Status of the search among crystals of space group Cmmm for a wanted Fermi velocity

The task is to find, among 10 crystals of space group Cmmm, a crystal whose Fermi velocity is 4.04 ×10⁵ m/s to within 0.10 ×10⁵ m/s. Each candidate is calculated separately using VASP with r2SCAN. All structures were relaxed beforehand with PBE, and I kept them fixed for the calculations reported here.

Here is the mean atomic mass of every candidate, known in advance.

| candidate | mean atomic mass (u) |
|---|---|
| NiCu2Pt | 95.22 |
| Ni3Pd | 70.62 |
| TaMo3 | 117.20 |
| Co2NiPt | 92.91 |
| TiMo | 71.91 |
| ZnAg3 | 97.25 |
| V3Mn | 51.94 |
| HfTiSi2 | 70.63 |
| CoCu2Pt | 95.28 |
| Ti2AlGa | 48.11 |

Earlier results for crystals of space group Cmmm show that those with a higher mean atomic mass mostly have a higher Fermi velocity, and I used this to guide my choice. The first calculation, for TaMo3, gives 7.04 ×10⁵ m/s. The value is above the target. I therefore chose Co2NiPt, with its lower mean atomic mass of 92.91 u, and got 4.04 ×10⁵ m/s. With this result, I have found the crystal I was looking for, after two runs.